Search for the pressure that gives Li2AlAgN2 (Pmn2_1) a target density

The question is at which pressure the density of Li2AlAgN2 (Pmn2_1) reaches 4.68 g/cm³, within 0.02 g/cm³. Calculations with PBE in VASP answer it. Runs are possible only at the following settings: 0, 3, 6 and 12 GPa.

The first run is made at 6 GPa. It gives 4.81 g/cm³.

The last result was too high. It follows from physics that pressure raises the density. The search accordingly proceeds to 0 GPa. The run gives 4.56 g/cm³.

A straight line through the last two runs reaches the target at about 2.9 GPa. The nearest available setting is 3 GPa. It gives 4.69 g/cm³.

The condition is fulfilled. No further runs are needed.